**Which pressure gives Si2GeN4 (Pm) the wanted volume per atom**

I looked for the pressure that brings the volume per atom of Si2GeN4 (Pm) to 10.602 Å³, within 0.080 Å³, using PBE in Quantum ESPRESSO and trying one setting after another. Runs are possible only at 0, 5, 10 and 20 GPa, so that is the set of settings to choose from.

I started at 0 GPa and got 11.304 Å³.

The value so far was too high, and since pressure lowers the volume per atom, the next setting had to lie on the side that corrects this. I chose 5 GPa, which gave 11.052 Å³.

Drawing a straight line through the last two results puts the target at roughly 13.9 GPa. The closest setting I could use was 10 GPa, and there the result was 10.823 Å³.

The value moved toward the target without reaching it, so the next run was at 20 GPa, further in the same direction, and came out at 10.408 Å³.

The search ended without a match. The target of 10.602 Å³ lies between the results for the neighbouring settings 10 GPa and 20 GPa, but neither comes within the tolerance. 20 GPa is the closer one, giving 10.408 Å³. Interpolating linearly between the two, the target would be reached at about 15.3 GPa.

To keep things in one place, I have collected all of those runs below, in the order they were made.

| pressure (GPa) | volume per atom (Å³) |
|---|---|
| 0 | 11.304 |
| 5 | 11.052 |
| 10 | 10.823 |
| 20 | 10.408 |